## Selecting from crystals that contain silver by bulk modulus

Among 9 crystals that contain silver, we look for a bulk modulus of 127.83 GPa, allowing 4.00 GPa. Candidates are calculated one after another with PET-OMat-S in UPET.

For each candidate, the formation energy is already known from earlier calculations:

| candidate | formation energy (eV/atom) |
|---|---|
| NiAgAu4Sn6 (P3m1) | −0.17 |
| CaAg2Pt3 (Cmmm) | −0.36 |
| Cs3KAg2Sb2 (Pm) | −0.40 |
| Sc2Ag2Sn (P4/mbm) | −0.36 |
| CoCuAg (P3m1) | 0.28 |
| ScAgSe2 (P4/mmm) | −0.95 |
| TaAg3Te2S2 (Cmm2) | −0.40 |
| TiCoCuAg (P4mm) | −0.05 |
| Ag2HgGeTe3Se (Aem2) | −0.14 |

For crystals that contain silver, earlier results suggest that the bulk modulus is mostly higher where the formation energy is higher, and the search follows this trend. We start with CaAg2Pt3, which gives 103.51 GPa. The result is below the target. Next is NiAgAu4Sn6, with a higher formation energy of −0.17 eV/atom, giving 70.05 GPa. For NiAgAu4Sn6, the value went the wrong way despite its formation energy, which shows that other factors matter too. The search goes on. Since the value falls short, we try CoCuAg, whose formation energy is higher at 0.28 eV/atom. It gives 129.21 GPa. The search ends here, since this crystal is the one that matches 127.83 GPa.